Among 13 films that contain carbon, we look for an ionisation energy of 5.965 eV, within 0.100 eV. Calculations with PBE0@PBE in GPAW 26.7.0 test the candidates one after another. Structure relaxation was done separately, with PBE. From earlier calculations, we already have the band gap for each candidate:

| candidate | crystal structure | film | band gap (eV) |
|---|---|---|---|
| Li2CO3(001) | C2/c | 11.5 Å | 7.5 |
| TaGaC2(11-20) | R3m | 6.9 Å | 2.0 |
| Li2CN2(100) | I4/mmm | 5.6 Å | 5.1 |
| SiC(10-10) | P6_3mc | 10.7 Å, H-capped | 4.2 |
| LiBC(11-20) | P6_3/mmc | 4.1 Å | 1.6 |
| SiCO4(010) | Cc | 7.8 Å | 8.5 |
| Si2CN4(100) | Aea2 | 11.1 Å | 5.9 |
| ZrCdSeC(11-20) | P3m1 | 6.0 Å | 2.4 |
| SiC3(11-20) | R3m | 5.7 Å | 1.9 |
| Al2CS(11-20) | R3m | 3.5 Å | 3.4 |
| SrCO3(110) | Pnma | 5.6 Å | 6.0 |
| SiSnC2(11-20) | P6_3mc | 8.4 Å | 1.4 |
| Na4ZrCO6(100) | C2 | 14.0 Å | 5.1 |

We can use a trend here. Earlier results for films that contain carbon show that the ionisation energy is mostly higher where the band gap is larger. This points to the next candidate.

1. We start with Li2CO3(001). The result is 7.924 eV.
2. Too high. We move to a smaller band gap and pick Li2CN2(100) (5.1 eV). The result is 6.075 eV.
3. The value is above the target. Next is SiC(10-10), with a smaller band gap of 4.2 eV. It gives 5.951 eV.

That is close enough to 5.965 eV. The search ends after three runs.